The workflow calculates the effective electron mass of 12 crystals that contain magnesium, one at a time. It stops when a result lies within 0.01 mₑ of 0.67 mₑ. The calculations use PBEsol in FLEUR MaX-R8.1. The structures used here come from a prior relaxation with r2SCAN.

The following table lists the band gap of each candidate. These values come from earlier calculations.

```
candidate          band gap (eV)
Mg4SeO3 (Pm-3m)            3.155
Mg2TaAlO6 (Fm-3m)          1.651
MgZnIn4O8 (F-43m)          1.581
SrMgTe2 (R-3m)             1.698
Ca2MgO3 (P-3m1)            3.926
SrMgS2 (P4/mmm)            1.522
MgSe (rock salt)           1.763
CaMgSe2 (P4/mmm)           1.284
Mg2ZnCdO4 (P3m1)           0.794
MgCdSeS (Pmm2)             1.522
SrMgSe2 (P4/mmm)           0.842
SrMgO2 (P4/mmm)            1.802
```

In earlier results for crystals that contain magnesium, the band gap and the effective electron mass mostly rise together. Candidates with a larger band gap are therefore expected to have a larger effective electron mass. This guides the choice. The search begins with SrMgS2, which gives an effective electron mass of 0.19 mₑ. The value is too low. Mg4SeO3 is calculated next, because its band gap of 3.155 eV is larger. The result is 0.26 mₑ. The value falls short of the target. A crystal with a larger band gap is chosen next: Ca2MgO3, at 3.926 eV. It gives 0.67 mₑ. The sought crystal has been found. No further candidates are checked.